For TaMn2 (P6_3/mmc), the task is to tune the biaxial strain in the (0001) plane until the volume per atom is 12.463 Å³, within 0.020 Å³. Each setting is calculated with PBEsol in VASP 6.6.1. The calculations can be done at -1.6, -0.8, 0, +0.8 and +1.6 % and at no other settings.

The first run, at 0 %, gives 12.670 Å³. Our current value was too high. Physics helps here: stretching a crystal usually gives it more volume. That fixes the side of the next setting, -1.6 %, and the run there gave 12.469 Å³. The value is within the tolerance, and we stopped the search at this point, after two runs in total.